We look for the pressure that gives Sc2GaInO6 (P-6m2) a lattice parameter c of 11.70 Å, to within 0.01 Å, using PBEsol in VASP. We can run the calculations only at 0, 1.5, 3 and 6 GPa.

We start at 0 GPa and get 11.87 Å. We know that pressure usually shortens the lattice parameters. With the value too high, the next setting is 3 GPa, and it returns 11.78 Å. A straight line through the last two runs reaches the target at about 5.7 GPa. The nearest available setting is 6 GPa, and it gives 11.70 Å. With 11.70 Å at 6 GPa, the 11.70 Å target is met after three runs.